## Looking through films with (010) faces for a given ionisation energy

Let's find which of 11 films with (010) faces reaches an ionisation energy of 7.889 eV, within 0.100 eV. The ionisation energy of each candidate comes from PBE0@PBE in GPAW 26.7.0, one at a time. The structures weren't relaxed again. They had been relaxed with r2SCAN before. We can start from what earlier calculations tell us, namely the band gap of each candidate:

| candidate | crystal structure | film | band gap (eV) |
|---|---|---|---|
| Al2GaInSbAs3(010) | Cm | 8.3 Å | 2.314 |
| Al4GaSb5(010) | Imm2 | 10.9 Å | 1.823 |
| CaC2(010) | C2/c | 8.2 Å | 4.270 |
| NaNO2(010) | Imm2 | 8.1 Å | 4.538 |
| RbK2Cl3(010) | Immm | 12.7 Å | 6.872 |
| SnSiO4(010) | Cmmm | 6.4 Å | 4.219 |
| Y2O3(010) | Pccn | 18.2 Å | 4.277 |
| Li5AlO4(010) | Pmmn | 6.4 Å | 5.263 |
| Sn2Pb3S5(010) | C2/m | 5.8 Å | 2.974 |
| AlGaInAs3(010) | Imm2 | 6.2 Å | 1.583 |
| Si2Ge3Sn(010) | Imm2 | 18.2 Å, H-capped | 1.755 |

Earlier results for films with (010) faces show that those with a larger band gap mostly have a higher ionisation energy. That gives us a way to choose the next candidate.

1. The first candidate is Al4GaSb5(010), which gives 5.428 eV.
2. Since that's too low, we look for a larger band gap. For NaNO2(010) the band gap is 4.538 eV, and the result is 7.892 eV.

That meets the target of 7.889 eV within the tolerance, so this crystal is the answer. The search took two runs.